Debye temperature as a selection criterion for crystals of four elements

The aim is to identify which of 14 crystals of four elements has a Debye temperature of 166 K, within 10 K. The Debye temperature is calculated for one candidate at a time, using PBEsol in GPAW.

For all candidates, the mean atomic mass is available in advance. The values are as follows.

| candidate | structure | mean atomic mass (u) |
|---|---|---|
| K2Na2HCl3 | I4/mmm | 28.9 |
| ScAlIn2O6 | P4/mmm | 39.8 |
| ZnCdSn2O6 | R3 | 51.1 |
| K2TaNbO6 | Fm-3m | 44.8 |
| NaLiCu2Se2 | P4mm | 52.5 |
| AlNiRhRu | F-43m | 72.4 |
| KLaSn2O6 | P4/mmm | 51.1 |
| Zn2Cd2Se3S | Pm | 78.1 |
| MgZnHgTe3 | P3m1 | 112.2 |
| V2ZnCdO7 | C2 | 35.6 |
| TaMo2SiC4 | P3m1 | 56.1 |
| HfTiSe2S2 | C2 | 74.7 |
| LiIn3P2Te2 | P-4m2 | 83.6 |
| MgHg2SeS2 | I-4m2 | 94.8 |

Previous calculations on crystals of four elements show a tendency for the Debye temperature to be lower when the mean atomic mass is higher. This tendency informs the choice of the next candidate. MgHg2SeS2 is taken as the first candidate. The calculated Debye temperature is 181 K. Being above the target, this result points to a crystal with a higher mean atomic mass. MgZnHgTe3, whose mean atomic mass is 112.2 u, gives 169 K. This crystal meets the criterion, and no further candidates need to be examined.